Setting the biaxial strain in the (001) plane to match a wanted Fermi velocity for Co2P (antifluorite)

This search looks for the biaxial strain in the (001) plane that brings the Fermi velocity of Co2P (antifluorite) to 4.70 ×10⁵ m/s within 0.02 ×10⁵ m/s, using FLEUR MaX-R8.1 with PBE. Structure relaxation was done in an earlier step, using PBEsol. Calculations are possible at 0, +0.75, +1.5 and +2.25 %, and at no other settings.

The first run, at +1.5 %, gives 4.83 ×10⁵ m/s. Too high so far. A second run at +2.25 % will show which direction to take, and it gives 4.69 ×10⁵ m/s. That is close enough to 4.70 ×10⁵ m/s, and the search ends after two runs.